**Effective hole mass as a selection criterion for crystals that contain cadmium**

An effective hole mass of 2.12 mₑ, within 0.08 mₑ, is the target of this search among 14 crystals that contain cadmium. For each candidate, the effective hole mass is obtained from a separate SCAN calculation in VASP 6.6.1. These calculations were performed on structures that had already been relaxed at the PBEsol level.

The band gap of each candidate, known from earlier calculations, is listed below.

```
candidate      structure  band gap (eV)
Cd4TeSe3           P-43m           0.84
LaScCdO4            I4mm           1.23
Zn3Cd2SeS4           R3m           1.26
AlInCdO4             R3m           1.46
MgCdGe2O6             R3           3.07
CdSe         zinc blende           0.96
Cd4Te3Se           P-43m           0.88
MnCdSeS               Cm           0.89
Ga2CdTe4             I-4           1.37
Zn4CdS5              R3m           2.13
Cd2TeSe            P-4m2           0.80
MgCd4Te2Se3          R3m           0.70
ZnCd3Se4            P3m1           1.09
CdTe         zinc blende           1.02
```

Among crystals that contain cadmium, earlier results show that the effective hole mass is mostly larger where the band gap is larger. The candidates are chosen with this in mind. The search starts with MnCdSeS, which gives 0.33 mₑ. The last result falls short of the target. A candidate with a larger band gap is therefore calculated: Zn4CdS5 (2.13 eV), which yields 0.58 mₑ. This result is below the target, so a crystal with a larger band gap is taken next: MgCdGe2O6, whose band gap is 3.07 eV. It gives 2.12 mₑ. This crystal is therefore accepted as the one looked for, and the search is concluded.